Goal for HfRh3Ir3As4 (Amm2): find the biaxial strain in the (100) plane that gives a density of 13.198 g/cm³, to within 0.020 g/cm³. Runs are done in VASP 6.6.1 at the PBE level. We can set up runs at -2, -1, 0, +1 and +2 % and at no other setting.

The first setting tried is +2 %, which gives 12.828 g/cm³. Stretching a crystal usually lowers its density. With the value too low, that points to 0 % as the next setting. Result: 12.985 g/cm³.

The last two runs, joined by a straight line, put the target near -2.7 %. Next is -2 %, the nearest available, with 13.188 g/cm³. Target reached, and the search ends after three runs.